Which of the crystals of space group I-4m2 has the band gap we want?

Which of 12 crystals of space group I-4m2 has a band gap of 1.99 eV, within 0.20 eV? Calculations with HSE06 in the unnamed plane-wave code, one candidate at a time, can find out. The structures themselves come from an earlier relaxation with PBEsol. Already on hand for all candidates is the mean atomic mass, given below.

| candidate | mean atomic mass (u) |
|---|---|
| Hf2SiSnO8 | 52.65 |
| HfTiSiSnO8 | 41.76 |
| SrNiWAs2 | 96.00 |
| In5Bi2P3 | 108.50 |
| ZrTaV4 | 79.32 |
| LaTa2AgO7 | 65.52 |
| Sc2GeTe4 | 96.13 |
| In5Sb2P3 | 91.05 |
| SrTaNiAs2 | 95.42 |
| In5As2P3 | 81.69 |
| YSc2Ga2N5 | 38.83 |
| Li2ScInO4 | 29.71 |

A useful pattern holds for crystals of space group I-4m2 in earlier results: a higher mean atomic mass mostly comes with a smaller band gap.

The search starts with SrTaNiAs2, which gives 0.00 eV. To bring the value up, a crystal with a lower mean atomic mass is chosen: ZrTaV4, at 79.32 u. It gives 0.00 eV. Since the value is below the target, Hf2SiSnO8 follows, its mean atomic mass of 52.65 u being lower. It returns 5.31 eV. Joining the last two results with a straight line points to a mean atomic mass of roughly 69.33 u. That makes LaTa2AgO7, with 65.52 u, the next choice. It returns 2.64 eV. In the end, no crystal turned up. Between 65.52 u and 79.32 u is where the mean atomic mass of the sought crystal ought to fall, according to both the rule behind the search and the values obtained so far, but every candidate not yet tried lies outside that band. The best near miss was LaTa2AgO7, at 2.64 eV.